**Biaxial strain in the (001) plane needed for a chosen volume per atom in MgTiO3 (C2/m)**

For MgTiO3 (C2/m), I need the biaxial strain in the (001) plane that brings the volume per atom to 10.67 Å³, within 0.02 Å³. The runs use r2SCAN in VASP 6.6.1. I can only run the calculation at 0, +1, +2 and +3 %.

The first run, at +1 %, gives 10.56 Å³. Current result: too low. Because stretching a crystal usually gives it more volume, the next setting is +3 %. It gives 10.79 Å³. The last two points, joined by a straight line, put the target near +2.0 %. Closest available: +2 %. It gives 10.68 Å³. That meets the target of 10.67 Å³, and I end the search.